The question is at which strain along [0001] under uniaxial stress the density of BaPb3 (R-3m) reaches 9.58 g/cm³, within 0.01 g/cm³. I answer it with PBEsol calculations in Quantum ESPRESSO. The available runs cover 0, +0.75, +1.5 and +2.25 %, with nothing in between.

The first result, at 0 %, is 9.65 g/cm³.

The value so far is too high. Since stretching a crystal usually lowers its density, I move to +1.5 %, which gives 9.58 g/cm³. That result is close enough to 9.58 g/cm³, and the search ends after two runs.